# Biaxial strain in the (0001) plane as a means of setting the mean nearest-neighbour distance of AlInAs2 (R3m)

At what biaxial strain in the (0001) plane does the mean nearest-neighbour distance of AlInAs2 (R3m) reach 2.516 Å, within 0.001 Å? We answer this with optB88-vdW calculations in VASP. Runs are limited to -1, 0, +1 and +2 %, and no intermediate settings are available.

The initial calculation at +1 % yields 2.532 Å.

Physically, stretching a crystal usually moves its atoms apart. As the value so far is too high, the next run was made with −1 %, which yields 2.515 Å. The deviation from the target is now within the tolerance. In all, two runs were made.